### Screening of crystals that contain potassium for a chosen mean nearest-neighbour distance

The aim is a mean nearest-neighbour distance of 3.29 Å (within 0.05 Å) among 13 crystals that contain potassium. r2SCAN+rVV10 calculations in VASP 6.6.1 treat one candidate at a time.

The mean atomic mass of each candidate is already known and listed below.

```
candidate          structure  mean atomic mass (u)
KNaTa2O6                Amm2                    52
CsKAgAuCl6             F-43m                    69
KScRu2O6              P4/mmm                    38
KMgF3       cubic perovskite                    24
KNbO3                    R3m                    36
KCdF3       cubic perovskite                    42
K4PbO4                   P-1                    48
KBr                rock salt                    60
K4TiO4                   P-1                    30
KLaTe2                  R-3m                   108
K2Te            antifluorite                    69
KCdCl3      cubic perovskite                    52
K2PtH4                I4/mmm                    40
```

For crystals that contain potassium, earlier results show that a higher mean atomic mass mostly goes with a larger mean nearest-neighbour distance. This trend guides the choice of the next candidate.

1. The calculation for KCdF3 comes first and returns 2.37 Å.
2. A higher mean atomic mass is needed, and CsKAgAuCl6 (69 u) is calculated next, returning 2.73 Å.
3. Since the value is too low, KLaTe2 is tried next, having a higher mean atomic mass of 108 u. It yields 3.31 Å.

This identifies the crystal sought, which concludes the search.